To find out at which strain along [0001] under uniaxial stress the transverse strain of Lu3Ga5Ni (P-62m) equals 0.314 % within 0.030 %, a series of MACE-MPA-0 runs was made in MACE 0.3.16. Keep in mind that results exist only at -1, -0.5, +0.5 and +1 %.

At +1 %, the first result is −0.293 %. The value so far is too low. Since a crystal that is stretched in one direction usually shrinks across it, the next setting to try is +0.5 %, which gives −0.151 %. The last two points, joined by a straight line, hit the target at about −1.14 %. At −1 %, the nearest setting on offer, the result is 0.303 %. This is close enough to the target of 0.314 %, and the search ends after three runs.